## Searching among crystals of space group Cmc2_1 for a wanted band gap

In this part I wanted to find out which of 9 crystals of space group Cmc2_1 has a band gap of 4.519 eV, within 0.200 eV. I calculated the band gap for one candidate at a time with rSCAN in GPAW 26.7.0. Before these calculations, I had relaxed the crystal structures with PBEsol. Before calculating anything, I listed the known mean atomic mass of every candidate.

<table>
<tr><th>candidate</th><th>mean atomic mass (u)</th></tr>
<tr><td>CsRbSe3</td><td>91.1</td></tr>
<tr><td>Ga2BAs3</td><td>62.5</td></tr>
<tr><td>Rb2Se3</td><td>81.6</td></tr>
<tr><td>Zn3Se2S</td><td>64.4</td></tr>
<tr><td>Zr3N2O3</td><td>43.7</td></tr>
<tr><td>LiSi2N3</td><td>17.5</td></tr>
<tr><td>NaSi2N3</td><td>20.2</td></tr>
<tr><td>Cs2Se3</td><td>100.5</td></tr>
<tr><td>SiSn2C3</td><td>50.3</td></tr>
</table>

I chose the next candidate based on earlier results for crystals of space group Cmc2_1, where a higher mean atomic mass usually comes with a smaller band gap.

I began the search with CsRbSe3 and obtained 0.840 eV.

Since the result was below the target, I moved to a lower mean atomic mass and tried NaSi2N3 (20.2 u), which gave 4.923 eV.

To bring the result down, I went to Zr3N2O3, which has a higher mean atomic mass (43.7 u). Its result was 3.225 eV.

In the end, the search gave no crystal in the range I needed. My results and the search rule placed the wanted mean atomic mass between 20.2 u and 43.7 u, and none of the candidates still open to me has a value there. The nearest result I obtained belongs to NaSi2N3, with 4.923 eV.